The search covered 9 crystals that contain oxygen, and the aim was a formation energy of -1.7807 eV/atom, within 0.0400 eV/atom. The formation energy was obtained for each candidate in turn with PBEsol+D3(BJ) in GPAW 26.7.0.

The mean atomic mass of each candidate was already known and is listed in the following table.

```
candidate          mean atomic mass (u)
AlGaIn2O6 (R3)                    42.23
Ag3IO (Pm-3m)                     93.30
Al2GaInO6 (R3)                    33.45
Na3LiO2 (Pn-3m)                   17.98
AlGaO3 (R3c)                      28.94
MgSnO2 (I4mm)                     43.75
Ba2NaBrO6 (Fm-3m)                 47.35
SrAgO2 (P4/mmm)                   56.87
GaInO3 (R32)                      46.51
```

Earlier results for crystals that contain oxygen had shown that those with a higher mean atomic mass mostly had a higher formation energy, and this guided the choice.

The first crystal calculated was Ag3IO. Its formation energy came out at -0.0943 eV/atom. The value lay above the target. The next candidate therefore had a lower mean atomic mass: MgSnO2, with 43.75 u, which gave -1.9165 eV/atom. A straight line through the two most recent results met the target at a mean atomic mass of about 47.44 u. Since Ba2NaBrO6 came nearest with 47.35 u, it was taken next and gave -1.5973 eV/atom. Too high a value led to GaInO3, whose mean atomic mass of 46.51 u was lower. The calculation gave -1.8076 eV/atom. This crystal matched the target, and the search was complete after four runs.